Finding a target transverse speed of sound among crystals of space group P2/m

The task is to find, among 13 crystals of space group P2/m, a crystal with a transverse speed of sound of 2.94 km/s, within 0.10 km/s. Candidates are calculated one after another with MACE-MPA-0 in MACE. Earlier calculations give the mean nearest-neighbour distance for each candidate, as shown below.

| candidate | mean nearest-neighbour distance (Å) |
|---|---|
| NbMo3 | 2.7513 |
| TiNb3 | 2.8273 |
| GeSn3O8 | 2.0094 |
| KYSO | 2.5784 |
| LiAu2Pt | 2.7797 |
| Al2CuRh | 2.5608 |
| Ni2AgAu | 2.7152 |
| Ti3Ta2Ru5 | 2.6742 |
| Zr4Hf4SiCN6 | 2.2883 |
| Y2Sc2AlInSb6 | 2.9917 |
| Zr2HfN3 | 2.2691 |
| ZrTiV2N4 | 2.0963 |
| Sc5InN6 | 2.2464 |

For crystals of space group P2/m, earlier results indicate that a larger mean nearest-neighbour distance mostly goes with a lower transverse speed of sound, and the choice of candidates is guided by this.

For Y2Sc2AlInSb6, taken first, the result is 2.16 km/s. This is too low, so a crystal with a smaller mean nearest-neighbour distance is chosen next: LiAu2Pt, with a mean nearest-neighbour distance of 2.7797 Å. It gives 1.50 km/s. For LiAu2Pt, the value moved away from the target, contrary to the rule of thumb. Evidently the mean nearest-neighbour distance does not decide the outcome alone, and the search goes on. Since the value lies below the target, Zr4Hf4SiCN6 follows, with its smaller mean nearest-neighbour distance of 2.2883 Å. It yields 3.43 km/s. This is too high, so a crystal with a larger mean nearest-neighbour distance is chosen next: Al2CuRh, with a mean nearest-neighbour distance of 2.5608 Å. It gives 2.93 km/s. With this value the target of 2.94 km/s is met within the tolerance, and this crystal is taken as the one sought.